This search looks for the biaxial strain in the (100) plane that brings the density of TeSeO4 (Ima2) to 5.214 g/cm³, to within 0.020 g/cm³, using r2SCAN in VASP. Because runs can only be performed at -4.5, -3, -1.5 and 0 %, the question comes down to choosing among these settings.

The search begins at -1.5 %, where the result is 4.933 g/cm³.

It is known that stretching a crystal usually lowers its density. Since the value found so far is too low, the search shifts accordingly to -4.5 %, where the result is 5.228 g/cm³. With that, the target of 5.214 g/cm³ is met within the tolerance, and two runs turned out to be enough.